Biaxial strain in the (001) plane as a control parameter for the mean nearest-neighbour distance of Nb3Pt (Pm-3n)

The aim was to identify the biaxial strain in the (001) plane at which Nb3Pt (Pm-3n) has a mean nearest-neighbour distance of 2.6486 Å, within 0.0010 Å. To this end, PBEsol calculations were carried out with GPAW 26.7.0. Runs can be performed only at the settings -1, 0, +1 and +2 %, and no intermediate values are accessible.

A first run at 0 % gave 2.6385 Å. The value obtained so far was too low. Since stretching a crystal usually moves its atoms apart, the search moved to +1 %, which gave 2.6432 Å. Linear estimation from the last two runs gives approximately +2.1 %. The calculation was therefore performed at +2 %, the nearest setting available, and gave 2.6484 Å. At +2 %, the value of 2.6484 Å agrees with the target of 2.6486 Å, so no further runs were needed beyond these three runs.